**Finding the strain along [001] under uniaxial stress that gives La2LuAlO6 (C2/m) the band gap we want**

We run GPAW 26.7.0 with HSE06@PBE on La2LuAlO6 (C2/m) and change the strain along [001] under uniaxial stress until the band gap lands on 5.975 eV, within 0.007 eV. We take the crystal structures as relaxed beforehand with r2SCAN, and compute everything here on top of them. We can only run calculations at -1.6, -0.8, 0, +0.8 and +1.6 %, so those are the settings we have to work with.

We start at 0 % and get 5.944 eV. We're below the target, but with a single run we can't tell which direction helps. So we run at −1.6 % and get 5.991 eV. If we draw a straight line through the last two points, it reaches the target near −1.06 %. We run the closest available setting, −0.8 %, and get 5.974 eV. We now hit 5.975 eV within the tolerance, which finishes the search after three runs.

Below, the runs appear in the order we made them, each one as described above.

```
strain (%),band gap (eV)
0,5.944
-1.6,5.991
-0.8,5.974
```